### Finding a set Debye temperature among crystals of space group P-43m

Question: which of 11 crystals of space group P-43m has a Debye temperature of 409 K, within 20 K? The Debye temperature is calculated with AM05 in VASP, one candidate at a time.

Earlier calculations give the mean nearest-neighbour distance of each candidate:

```
candidate  mean nearest-neighbour distance (Å)
SiGe7                                   2.4392
In4Sb3P                                 2.6904
B4SbAs3                                 2.1063
Si7Ge                                   2.3625
B4Sb3As                                 2.1694
Be4Te3O                                 2.0303
CdHg3Te4                                2.8300
Be4SO3                                  1.7522
Si3Ge5                                  2.4185
Zn3CdTe4                                2.6679
Be4Se3O                                 1.9376
```

For crystals of space group P-43m, earlier results indicate that the Debye temperature is mostly lower where the mean nearest-neighbour distance is larger. The search uses this to decide which candidate to try.

1. Si7Ge is calculated first. It gives 568 K.
2. This is too high. The next candidate is Zn3CdTe4, whose mean nearest-neighbour distance is larger, at 2.6679 Å. It gives 204 K.
3. The last two results, joined by a straight line, point to a mean nearest-neighbour distance of about 2.4959 Å. SiGe7, at 2.4392 Å, is the closest left. It gives 369 K.
4. By a straight line through the two latest results, the target lies near a mean nearest-neighbour distance of 2.3838 Å. Si3Ge5 is closest among the rest, at 2.4185 Å, and gives 422 K.

That matches 409 K. Search done after four runs.